At which pressure does the mean nearest-neighbour distance of ZnCO3 (R-3c) come to 1.4468 Å, within 0.0009 Å? Calculations with PBE in GPAW 26.7.0 are used to answer this. Calculations are available only at the following settings: 0, 2.5, 5 and 10 GPa.

Run 1 is made at 0 GPa and gives 1.4650 Å. It is known that pressure usually brings the atoms closer together. As the value was too high, the search moved to 2.5 GPa, and the result was 1.4599 Å. Linear estimation from the last two runs places the target near 8.9 GPa. The closest available setting, 10 GPa, gives 1.4470 Å. This lies within the tolerance of the target value, and the search ends here.